**Tuning the mean nearest-neighbour distance of AlBAsN (R3m) by biaxial strain in the (0001) plane**

At which biaxial strain in the (0001) plane does the mean nearest-neighbour distance of AlBAsN (R3m) come to 1.7969 Å, within 0.0010 Å? Calculations with PBE, run in CP2K, are used to settle this. Runs are possible only at the following settings: -2.25, -1.5, -0.75 and 0 %.

The search begins at 0 %, where the calculation gives 1.8051 Å. It is known that stretching a crystal usually moves its atoms apart. With the value so far too high, the workflow continues on the side this indicates and calculates -1.5 %, which yields 1.7938 Å. From the last two points, a linear estimate places the target at roughly -1.09 %. The run at -0.75 %, the closest setting on offer, returns 1.7995 Å. No available setting meets the tolerance. The target of 1.7969 Å lies between the results of the neighbouring settings -1.5 % and -0.75 %, but both miss it by too much. Of the two, -0.75 % comes closest with 1.7995 Å, and linear interpolation places the target at roughly -1.09 %.